The question is which pressure brings the mean nearest-neighbour distance of Al2Ga2AsP3 (Pm) to 2.388 Å, within 0.001 Å. Calculations with GFN1-xTB in tblite 0.8.0 answer it. The available settings are 0, 0.5, 1, 1.5 and 2 GPa. No others can be run.

At 0 GPa, the first result is 2.399 Å. The value so far is too high. It is known that pressure usually brings the atoms closer together. This points to 0.5 GPa. The run there gave 2.393 Å.

A straight line through the last two results points to roughly 0.92 GPa. The next run uses 1 GPa, the nearest setting. It yields 2.388 Å. The result lies within the tolerance. No further runs are needed.